One of 11 crystals of four elements is to be identified whose longitudinal speed of sound comes to 4.147 km/s, within 0.100 km/s. The candidates are calculated in turn with SevenNet-0+D3(BJ) in SevenNet.

For all candidates the mean atomic mass is available in advance. It is listed below.

```
candidate   structure  mean atomic mass (u)
Al3GaB2P6          Pm                 29.84
Na3AlSiSe        Ima2                 33.83
MgCdHgO3           Cm                 64.22
ScAlCu2O4        C2/m                 32.88
Zn2GeSnO6        C2/m                 41.81
AlIn2PN2           Cm                 52.60
SrLi3GaTe4      P-43m                 76.51
HfTiPb2O6        Amm2                 73.68
AlGa2InO6          R3                 37.72
Y2InCu3O6        C2/m                 48.27
AlGaInP3           Cm                 50.74
```

In earlier results for crystals of four elements, the mean atomic mass and the longitudinal speed of sound mostly move in opposite directions, a higher mean atomic mass corresponding to a lower longitudinal speed of sound. This trend directs the search.

1. Zn2GeSnO6 is calculated first and gives 5.804 km/s.
2. The result exceeds the target. The next candidate is therefore MgCdHgO3, whose mean atomic mass is higher at 64.22 u. Its result is 4.198 km/s.

With this result the search among the crystals is complete, after two runs.